For Ba2LaNbO6 (C2/m), the strain along [100] under uniaxial stress giving a minimum optical phonon frequency of 53.8 cm⁻¹, with a tolerance of 4.0 cm⁻¹, was searched for. The calculations were carried out at the HSE06 level using the unnamed code. No runs can be carried out except at -2, -1, 0 and +1 %.

The first run, at 0 %, gave 61.5 cm⁻¹. With the value above the target and only one run available, a second point was required. At -1 %, 65.0 cm⁻¹ was obtained. The previous change increased the deviation from the target. The direction was therefore reversed, and a run at +1 % gave 42.3 cm⁻¹. No setting reaches the target within the tolerance. The target of 53.8 cm⁻¹ lies between the results for the neighbouring settings 0 % and +1 %, but neither result is close enough. The closest is obtained with 0 %, at 61.5 cm⁻¹. A straight line between the two results reaches the target at about +0.4 %.